Using PBE in VASP 6.6.1, we calculate the density of states near the Fermi level of 10 crystals that contain molybdenum one at a time until one reaches 0.90 states/eV per atom, within 0.02 states/eV per atom. Previous calculations supply the volume per atom for all candidates, which the table shows.

| candidate | volume per atom (Å³) |
|---|---|
| TaNbMo2P4 (Imm2) | 15.22 |
| TiMoN (I-4m2) | 12.06 |
| CrMoN2 (R-3m) | 9.58 |
| Ta2Mo (Fmmm) | 17.38 |
| CoRu5Mo2 (Amm2) | 13.82 |
| AuIrMo6 (Pm-3) | 15.84 |
| Nb3Mo4 (C2/m) | 16.68 |
| ZrNiMoSi2 (I-4m2) | 15.42 |
| AlMo3 (Immm) | 15.55 |
| Ta3MoC4 (Pm-3m) | 11.04 |

Among crystals that contain molybdenum, a larger volume per atom mostly goes with a higher density of states near the Fermi level, according to earlier results. This guides our next pick.

For TaNbMo2P4, our first candidate, the density of states near the Fermi level is 0.49 states/eV per atom. We need a higher value, so we choose Ta2Mo, with a larger volume per atom of 17.38 Å³. Its result is 0.91 states/eV per atom. So this is the crystal we want. The search takes two runs in total.